# Share of Cu replaced by Ag as a control on the density of LiCuS (P4_2/mmc)

We want the density of LiCuS (P4_2/mmc) at 4.149 g/cm³, within 0.030 g/cm³. Calculations with r2SCAN in the unnamed plane-wave code tell us which share of Cu replaced by Ag achieves this. Runs are available at 0, 25, 50, 75 and 100 % and at no other setting, so the answer must be one of these.

A first calculation at 0 % gives 3.969 g/cm³. Our first choice is the setting at one end of the range, and the result is too low. Only one side is left to search. We continue with 25 %, which gives 4.139 g/cm³. That value lies close enough to the target, 4.149 g/cm³, and we stop after two runs.